Reaching a target mean nearest-neighbour distance for TaSbO5 (I4mm) by varying the pressure

The aim here is to find the pressure at which TaSbO5 (I4mm) has a mean nearest-neighbour distance of 1.866 Å, to within 0.002 Å, using PET-OMAD-S in UPET 0.3.1. Runs are only possible at the following settings: 0, 2.5, 5, 7.5 and 10 GPa.

The search begins at 0 GPa, with a result of 1.901 Å. So far the value is too high. Since pressure usually brings the atoms closer together, the next run moves to the side that this points to, with 5 GPa, and gives 1.880 Å. A linear estimate through the two most recent results points to about 8.3 GPa. At 7.5 GPa, the nearest setting available, we get 1.870 Å. The last step went the right way but not far enough, so we continue to 10 GPa. It gives 1.861 Å. This search finds no suitable setting. The closest result is 1.870 Å, from 7.5 GPa, and it belongs to the neighbouring pair 7.5 GPa and 10 GPa, whose results lie on either side of the target of 1.866 Å without either being within the tolerance. A straight line between them reaches the target at roughly 8.6 GPa.

All runs mentioned above appear in the table below, arranged in the order in which they were performed.

\begin{tabular}{lr}
\hline
pressure (GPa) & mean nearest-neighbour distance (Å) \\
\hline
0 & 1.901 \\
5 & 1.880 \\
7.5 & 1.870 \\
10 & 1.861 \\
\hline
\end{tabular}